**Search over strain along [1-100] under uniaxial stress for the mean nearest-neighbour distance of HgCdSe2 (P3m1)**

HgCdSe2 (P3m1), mean nearest-neighbour distance. Want 2.6976 Å, within 0.0004 Å. Will scan strain along [1-100] under uniaxial stress. PBE calculations in VASP. Settings are limited to -1.5, -0.75, 0, +0.75 and +1.5 %. Other values cannot be run.

First calculation at +1.5 % gives 2.6999 Å.

The result is too high. From physics, stretching a crystal usually moves its atoms apart. So the search goes to +0.75 %. It gives 2.6988 Å.

By a straight line through the last two points, the target lies at about -0.07 %. The run at 0 %, the closest setting available, gives 2.6977 Å.

That is within the tolerance. We stop here.